For NiAu3 (Cu3Au type), which pressure gives a Fermi velocity of 5.370 ×10⁵ m/s, to within 0.020 ×10⁵ m/s? Calculations with r2SCAN, run in GPAW, will tell us. Before these calculations, all structures were relaxed using PBEsol. The set of available settings is limited to 0, 2, 4, 6 and 8 GPa.

At 0 GPa, the first calculation gives 4.933 ×10⁵ m/s. At the extreme setting the value is too low. With no setting further out to try, the search has to continue on the opposite side, and 4 GPa is the next candidate. Its result is 5.153 ×10⁵ m/s. From a straight line through the two most recent points, the target lies near 7.9 GPa. At 8 GPa, the nearest available setting, the result is 5.364 ×10⁵ m/s. This is within the tolerance, so the search stops here.